The question is which of 8 crystals of space group P6_3mc has a density of 6.59 g/cm³, within 0.10 g/cm³. The density is calculated for one candidate at a time with r2SCAN+rVV10 in VASP 6.6.1. For each candidate, the mean atomic mass is known in advance:

| candidate | mean atomic mass (u) |
|---|---|
| MoSeS | 68.99 |
| PbSe | 143.09 |
| ZrS2 | 51.78 |
| HfS2 | 80.87 |
| VBC2 | 21.44 |
| TiS2 | 37.33 |
| PtS2 | 86.40 |
| PbS2 | 90.44 |

The choice of candidate follows a rule for crystals of space group P6_3mc. In earlier results, a higher mean atomic mass mostly came with a higher density.

1. For TiS2, the first candidate, the density is 3.16 g/cm³.
2. The result falls short. Next comes PbS2, with a higher mean atomic mass of 90.44 u. The calculation gives 6.19 g/cm³.
3. The target is higher. Hence PbSe is tried, whose mean atomic mass is higher at 143.09 u. Its value is 7.43 g/cm³.

The search ends without a match. The results so far and the rule that guided the search place the wanted mean atomic mass between 90.44 u and 143.09 u. No untried candidate has a mean atomic mass in that range. The closest result was that of PbS2, at 6.19 g/cm³.